This search looked among 13 films that contain tungsten for one with a surface energy of 3.865 J/m², within 0.100 J/m², calculating one candidate after another with PBEsol in the unnamed plane-wave code. The table below lists the mean nearest-neighbour distance of each candidate, taken from earlier calculations.

```
candidate,crystal structure,film,mean nearest-neighbour distance (Å)
TaW2Si6(100),C2/m,4.0 Å,2.4270
WMo8(101),I4/mmm,8.9 Å,2.6060
VW3(010),Cmmm,8.9 Å,2.6287
W2C(010),Pbcn,12.1 Å,2.0777
TiWO5(100),Pmn2_1,9.4 Å,1.7853
TiIr2WO8(001),Immm,9.8 Å,1.9405
CuWO4(010),P2/c,5.5 Å,1.8581
W4Mo3(110),I4/mmm,8.9 Å,2.6542
WMoN2(110),Pmm2,5.0 Å,2.0637
AlW2(001),Fmmm,6.5 Å,2.6557
Ta2WMoN4(010),Cm,7.6 Å,1.9878
WSiGe(0001),P3_212,6.7 Å,2.5281
WSi2(001),I4/mmm,11.7 Å,2.5561
```

The choice was guided by earlier results for films that contain tungsten, in which a larger mean nearest-neighbour distance mostly went with a higher surface energy.

The search began with W2C(010), which gave 3.513 J/m². The value was below the target. A larger mean nearest-neighbour distance was needed, and TaW2Si6(100), at 2.4270 Å, gave 2.336 J/m². Against the rule of thumb, TaW2Si6(100) took the result further from the target. The mean nearest-neighbour distance was clearly not the only factor, and the search continued. Being too low, the result pointed to a larger mean nearest-neighbour distance. AlW2(001) (2.6557 Å) was calculated next and gave 3.931 J/m². That result was within the tolerance, and the search among the crystals ended with this one.